We want the biaxial strain in the (111) plane at which AlF3 (ReO3 type) has a band gap of 7.514 eV, within 0.010 eV. The calculations for this are done with PBE in GPAW. A different method, PBEsol, was used earlier to relax the crystal structures. The available settings are -0.75, 0, +0.75 and +1.5 %, and runs can only be done at these values.

At 0 %, the first calculation gives 7.595 eV. We are above the target, and one run is not enough to know the direction. So the next run is at +0.75 %, and it gives 7.514 eV. This falls within the tolerance, so the search is finished.